Problem: find the biaxial strain in the (0001) plane for which the maximum zone-centre phonon frequency without LO shift of Si3Ge3N8 (P-6) equals 1000 cm⁻¹ within a tolerance of 4 cm⁻¹. Calculations use PBE in the unnamed plane-wave code. Consider only -2, -1, 0, +1 and +2 %, since runs at any other setting are not possible here.

Start with 0 %. The result is 958 cm⁻¹. This is too low. One run does not show which direction raises the value, so a second run is made at +1 %. It gives 940 cm⁻¹.

A straight line through the last two runs reaches the target at about -2.3 %. The nearest available setting is -2 %, which gives 1000 cm⁻¹. This lies within the tolerance, and the search ends.